To find a Debye temperature of 394.9 K, within 10.0 K, among 13 crystals that contain sulfur, we calculate the Debye temperature of single candidates in turn, with PET-OMat-S+D3(BJ) in UPET.

For each candidate, the table lists the volume per atom from earlier calculations.

\begin{tabular}{lrr}
\hline
candidate & structure & volume per atom (Å³) \\
\hline
Sr4Se3S & Pm-3m & 29.32 \\
In5CuSe4S4 & Cmm2 & 25.80 \\
TaCu3SeS3 & R3m & 20.11 \\
Mg6Te2Se3S & P3m1 & 27.41 \\
Zr3HfSi4S4 & I4mm & 16.45 \\
Ga3InS6 & P1 & 22.25 \\
Cu4SiCS6 & C2 & 17.28 \\
ZnHgS2 & P3m1 & 22.50 \\
Zn4Te3S & Cm & 25.91 \\
Co4Sb3AsS4 & R3 & 15.51 \\
ScInB2S6 & R-3 & 19.00 \\
Mg3Zn3Hg2Se4S4 & P1 & 23.65 \\
Al4SeC2S & I-4 & 15.69 \\
\hline
\end{tabular}

We let earlier results for crystals that contain sulfur guide the choice. In those, a larger volume per atom mostly came with a lower Debye temperature.

We begin with In5CuSe4S4, for which the calculation gives 213.6 K.

This is too low, so we turn to a crystal with a smaller volume per atom: ScInB2S6, whose volume per atom is 19.00 Å³. It gives 393.7 K.

That is close enough to the target of 394.9 K, so this crystal is our answer.